The question here is at which biaxial strain in the (001) plane the minimum direct gap of PbZrO3 (Amm2) reaches 2.80 eV, within 0.01 eV, and we answer it with PBEsol calculations in VASP. The crystal structures used here had been relaxed beforehand with PBE. Because runs can only be done at -2.4, -1.2, 0, +1.2 and +2.4 %, the question has to be settled at one of these settings.

At 0 %, the first calculation yields 2.83 eV. The value is too high, and one run cannot show which direction helps, so we add a run at −2.4 %, giving 2.88 eV.

A linear estimate based on the last two runs suggests about +1.4 %, so the next run is at +1.2 %, which comes out at 2.80 eV. That is close enough to the target of 2.80 eV, and no further runs are needed.

Here is the full list of runs from this page, kept in the order we ran them.

| strain (%) | minimum direct gap (eV) |
|---|---|
| 0 | 2.83 |
| −2.4 | 2.88 |
| 1.2 | 2.80 |